Share of Ga replaced by Al as a means to set the lattice parameter c of Ga2O3 (R-3c)

This section finds the share of Ga replaced by Al at which Ga2O3 (R-3c) has a lattice parameter c of 13.343 Å, within 0.030 Å. The runs use PBE in VASP. The available runs are limited to 0, 25, 50, 75 and 100 %.

Starting at 100 %, the value is 13.119 Å.

The opening run used the extreme setting at one end. Its result was too low. So the search moves inward to 50 %. This gives 13.340 Å. That is within the tolerance, so no further run is needed.